### Screening crystals that contain arsenic by minimum direct gap

Which of 8 crystals that contain arsenic has a minimum direct gap of 0.554 eV, within 0.060 eV? I calculated the minimum direct gap for one candidate at a time, using mTASK in VASP 6.6.1. These values rest on structures relaxed with r2SCAN. The table gives the known mean atomic mass of each candidate.

```
candidate    structure  mean atomic mass (u)
Al2InAsP2        I-4m2                 50.94
BeGeAs2          I-42d                 57.87
Ga3SbAsP          P3m1                 72.80
InAs       zinc blende                 94.87
Ca2AuAs        Heusler                 88.01
CdGeAs2          I-42d                 83.72
Al6SbAs4P         P3m1                 51.19
Ga2In3As5         Imm2                 85.85
```

Earlier results for crystals that contain arsenic show that those with a higher mean atomic mass mostly have a smaller minimum direct gap. I used this to choose the candidates.

For BeGeAs2, the first candidate, the result is 1.920 eV. Above the target. CdGeAs2 has a higher mean atomic mass, 83.72 u, and gives 0.561 eV. This is the crystal in question. The search is finished after two runs.